Aim of this series: the biaxial strain in the (0001) plane giving Ge2SnSe3 (P-3m1) a volume per atom of 24.206 Å³ within 0.020 Å³, found from runs with PBE in VASP. Only the settings -0.5, 0, +0.5 and +1 % were available for runs.

First run at 0 %: 24.345 Å³. The value so far was too high. Since stretching a crystal usually gives it more volume, the next run used −0.5 %, on the side this pointed to, and gave 24.205 Å³. With 24.205 Å³ at −0.5 %, the target was met. Search complete after two runs. By interpolation between the runs, the setting for exactly 24.206 Å³ was about −0.496 %.